The target is a lattice parameter c of 6.247 Å for TiHgSbN (P3m1), within 0.002 Å, and the setting to be found is the pressure. All runs use PBE in VASP. Calculations can be run only at the following settings: 0, 2, 4, 6 and 8 GPa.

A first run at 0 GPa gives 5.954 Å. The starting setting sat at the edge of what is available, and the value it produced is too low. That leaves only settings on one side. Running 4 GPa next gives 6.215 Å.

The last step went the right way but not far enough, so the next run is at 6 GPa, further on. It gives 6.242 Å. The direction was right, but the step was not large enough. A run further on, at 8 GPa, gives 6.246 Å. That result is close enough to 6.247 Å, and the search stops.